The task is to find a crystal with a maximum zone-centre phonon frequency without LO shift of 415 cm⁻¹, within 10 cm⁻¹, among 13 crystals that contain iron. Calculations run one by one with MACE-MPA-0 in MACE.

Table of mean nearest-neighbour distances, one per candidate, from earlier calculations:

| candidate | mean nearest-neighbour distance (Å) |
|---|---|
| LaFeSi (P4/nmm) | 2.554 |
| La2TiFeSe6 (Fm-3m) | 2.594 |
| Cr2FeSe2S2 (C2/m) | 2.465 |
| Fe5CuSe6 (R-3) | 2.498 |
| Fe3Co6Si2Ge (P-3m1) | 2.418 |
| FeRh2O4 (spinel) | 2.039 |
| Ba2TaFeO6 (Fm-3m) | 2.204 |
| MnFe4CoNi2 (P4/mmm) | 2.462 |
| ZnFe2Se4 (spinel) | 2.419 |
| FePdB (Ima2) | 2.207 |
| Li2Fe2AsP (P4mm) | 2.386 |
| MnFe2Ni2Pt3 (Pmmm) | 2.647 |
| Fe2NiPt5 (I4/mmm) | 2.728 |

Earlier results for crystals that contain iron show a trend. Those with a larger mean nearest-neighbour distance mostly have a lower maximum zone-centre phonon frequency without LO shift. This guides the choice of the next candidate. The search starts with FeRh2O4, which gives 574 cm⁻¹. The result is above the target. FePdB has a larger mean nearest-neighbour distance (2.207 Å) and is tried next. It gives 418 cm⁻¹. The target was 415 cm⁻¹. This crystal meets it. No further candidates are needed.